## Biaxial strain in its plane required for a chosen electron affinity in GaS (single layer)

The aim is to find the biaxial strain in its plane at which GaS (single layer) has an electron affinity of 3.73 eV to within 0.03 eV, using PBE in Quantum ESPRESSO. Only -1.2, 0, +1.2 and +2.4 % can be used as settings for the runs.

The first run, at +1.2 %, gives 4.18 eV. Too high, but a single run gives no direction, so we added a run at -1.2 %. It gives 3.74 eV. That is within the tolerance of the target, so the search stops here.